Our task is to find a crystal. It should have a lattice parameter a of 6.4013 Å, within 0.0200 Å. The candidates are 9 crystals of space group P-62m that contain arsenic, and we calculate them one by one with PBE in the unnamed plane-wave code. Before starting, look at the mean atomic mass. The table gives it for all candidates.

```
candidate    mean atomic mass (u)
Mn3Co3Sb2As                    73
Mn3Ni3AsP2                     53
MnRuAs                         77
Mn3Co3AsP2                     53
Mn3Pd3AsP2                     69
CrFeAs                         61
Mn3Cu3AsP2                     55
CrPtAs                        107
CrCuAs                         63
```

Earlier work on crystals of space group P-62m that contain arsenic gives us a hint. If the mean atomic mass is higher, the lattice parameter a is mostly larger as well. We follow this hint when choosing.

The first candidate is MnRuAs. Its lattice parameter a comes out as 6.5210 Å.

This result is too high. So we pick a crystal with a lower mean atomic mass. We choose Mn3Pd3AsP2, whose mean atomic mass is 69 u. It gives 6.4796 Å.

The result is above what we want. We turn to CrCuAs, which has a lower mean atomic mass of 63 u. Its calculation gives 6.3954 Å.

This is the crystal we were looking for. The search stops here.